**Searching crystals that contain titanium for a target density**

The aim is to find, among 9 crystals that contain titanium, one with a density of 4.08 g/cm³ (tolerance 0.10 g/cm³). Each candidate is calculated in turn with WC in SIESTA 5.4.2. Known values of the mean atomic mass for the candidates:

<table>
<tr><th>candidate</th><th>structure</th><th>mean atomic mass (u)</th></tr>
<tr><td>ZrTiSi2N4O2</td><td>P1</td><td>28.33</td></tr>
<tr><td>KSrTi2O6</td><td>P4/mmm</td><td>31.84</td></tr>
<tr><td>TiVN2</td><td>C2/m</td><td>31.71</td></tr>
<tr><td>Ba2HfTiO6</td><td>P4/mmm</td><td>59.70</td></tr>
<tr><td>Ti2Al2Ni2CuRu</td><td>P4mm</td><td>53.96</td></tr>
<tr><td>ZrTiO4</td><td>I4_1/a</td><td>33.85</td></tr>
<tr><td>ZrTiSn2O6</td><td>P4/mmm</td><td>47.25</td></tr>
<tr><td>HfTiSi2O8</td><td>I-4m2</td><td>34.21</td></tr>
<tr><td>Ba2TiVO6</td><td>P4/mmm</td><td>46.95</td></tr>
</table>

Earlier results show that, for crystals that contain titanium, the density is mostly higher when the mean atomic mass is higher. This guides which candidate comes next.

1. The search begins with Ti2Al2Ni2CuRu, at 6.83 g/cm³.
2. Above the target, hence TiVN2 next, whose mean atomic mass of 31.71 u is lower. Result: 5.84 g/cm³.
3. Too high. Next is ZrTiSi2N4O2, with the lower mean atomic mass of 28.33 u, giving 3.27 g/cm³.

After three runs, the search stops without a find. Going by the results and the search rule, the mean atomic mass should be between 28.33 u and 31.71 u, and none of the remaining candidates has a value in that range. The closest was ZrTiSi2N4O2, with 3.27 g/cm³.